In this exercise we search among 11 crystals of space group Imm2 for one whose minimum direct gap is 1.16 eV within 0.10 eV. Each candidate is calculated in turn with PBE in Quantum ESPRESSO. The table below lists, for each candidate, the mean nearest-neighbour distance obtained in earlier calculations.

```
candidate    mean nearest-neighbour distance (Å)
Al3SbP2                                    2.431
Zn2CdTeS2                                  2.469
LaScAl2O6                                  1.974
Mg3TeSeS                                   2.585
ZnCd4Te5                                   2.794
Na2LiAg2F5                                 2.283
SrCaZr2O6                                  2.166
SrHfAl2O6                                  1.973
AlGa4P5                                    2.381
Mg7Te2Se2S3                                2.550
YNbO4                                      1.951
```

Earlier results for crystals of space group Imm2 show that mean nearest-neighbour distance and minimum direct gap mostly move in opposite directions, so that a larger mean nearest-neighbour distance tends to go with a smaller value of minimum direct gap. We use this to guide the choice among the candidates.

1. The first candidate is SrCaZr2O6, and its minimum direct gap comes out as 3.74 eV.
2. We are above the target and therefore move to a larger mean nearest-neighbour distance. For Mg3TeSeS, at 2.585 Å, we find 2.02 eV.
3. A straight line through the last two results puts the target at a mean nearest-neighbour distance of about 2.794 Å. Of the candidates left, ZnCd4Te5 comes nearest with 2.794 Å, and it gives 0.61 eV.

Having completed three runs, we can state the outcome of the exercise. The rule of the search, read against the results obtained, requires a mean nearest-neighbour distance between 2.585 Å and 2.794 Å if the crystal is to reach 1.16 eV. Since none of the remaining candidates has a mean nearest-neighbour distance in that range, the search stops here without a match, the nearest result being 0.61 eV for ZnCd4Te5.